### Target density for CrNiPdPt (P2/m) and the biaxial strain in the (010) plane that gets there

Aim: find the biaxial strain in the (010) plane at which CrNiPdPt (P2/m) has a density of 12.381 g/cm³, within 0.020 g/cm³. The runs use SevenNet-l3i5 in SevenNet. We can run at -1.6, -0.8, 0, +0.8 and +1.6 % and at no other settings.

At 0 % the calculation returns 12.593 g/cm³. +1.6 % was chosen next because stretching a crystal usually lowers its density and the last value was too high. It comes out at 12.389 g/cm³. That is near enough to 12.381 g/cm³. Search finished after two runs.